Target density for ZrTa3Nb4N8 (P3m1): search over biaxial strain in the (0001) plane

For ZrTa3Nb4N8 (P3m1), the biaxial strain in the (0001) plane is varied until the density comes to 10.859 g/cm³ within 0.020 g/cm³. Runs use UPET 0.3.1 with PET-OMAD-S. Only the settings -0.75, 0, +0.75 and +1.5 % are available for runs.

At 0 %, the first calculation gives 10.958 g/cm³. The current value is too high. Since stretching a crystal usually lowers its density, the next run uses +0.75 %, which gives 10.855 g/cm³. That is close enough to 10.859 g/cm³, and no further runs are made. An exact value of 10.859 g/cm³ would lie at about +0.721 %, by interpolation.